Pressure required for a target lattice parameter a in Ga2TeSe (R3m)

This memo describes a search for the pressure at which Ga2TeSe (R3m) has a lattice parameter a of 3.870 Å, within 0.009 Å. Each run is a calculation with PBE+D3(BJ) in VASP. Runs are possible at 0, 2, 4 and 8 GPa and at no other setting.

The search begins at 0 GPa. The result is 3.938 Å. The value so far is too high. Since pressure usually shortens the lattice parameters, the next run moves to 4 GPa, which gives 3.844 Å.

From the last two runs, a linear estimate places the target near 2.9 GPa. The run at 2 GPa, the nearest available setting, gives 3.887 Å. Since 2 GPa and 4 GPa are adjacent settings and their results enclose 3.870 Å without meeting the tolerance, no setting satisfies the search. The nearest result, 3.887 Å, belongs to 2 GPa. Linear interpolation between the two results suggests about 2.8 GPa for 3.870 Å.